**Adjustment of the biaxial strain in the (100) plane to reach a chosen volume per atom for As4Se3S3 (Cm)**

At what biaxial strain in the (100) plane does the volume per atom of As4Se3S3 (Cm) reach 21.452 Å³, to within 0.030 Å³? This is answered with a series of PBE+D3(BJ) calculations in GPAW. Calculations can be carried out only at -2.25, -1.5, -0.75 and 0 %, so any answer is restricted to these settings.

The first run, at -2.25 %, gives 21.036 Å³. At this point the result is too low. It is known that stretching a crystal usually gives it more volume, so the search moves to -1.5 %, obtaining 21.237 Å³. A straight line through the last two runs reaches the target at about -0.70 %. The nearest available setting is -0.75 %, which gives 21.450 Å³. The result is close enough to 21.452 Å³, and the search stops here after three runs.